Matching a required Fermi velocity within a set of crystals of space group R3m

A Fermi velocity of 8.309 ×10⁵ m/s, with a tolerance of 0.200 ×10⁵ m/s, is to be found among 10 crystals of space group R3m. Each candidate is calculated separately with PW91 in VASP. The known values of mean atomic mass for all candidates are given in the following table.

```
candidate  mean atomic mass (u)
VWCN                       65.2
NbVBC                      41.7
Li2Cu                      25.8
Li2Au                      70.3
Li2Ag                      40.6
Li2Pd                      40.1
Li2Zn                      26.4
WMoGe                     117.5
WMoC                       97.3
WMoSi                     102.6
```

For crystals of space group R3m, earlier results show that a higher mean atomic mass mostly goes with a lower Fermi velocity. This was used to guide the choice.

1. The first candidate is VWCN, for which a Fermi velocity of 4.324 ×10⁵ m/s is obtained.
2. To bring the result up, Li2Zn was tried, having a lower mean atomic mass of 26.4 u. It gives 8.068 ×10⁵ m/s.
3. This is too low, so a crystal with a lower mean atomic mass is taken next: Li2Cu, with a mean atomic mass of 25.8 u. It gives 8.304 ×10⁵ m/s.

The search therefore stops here, since this is the crystal that was sought.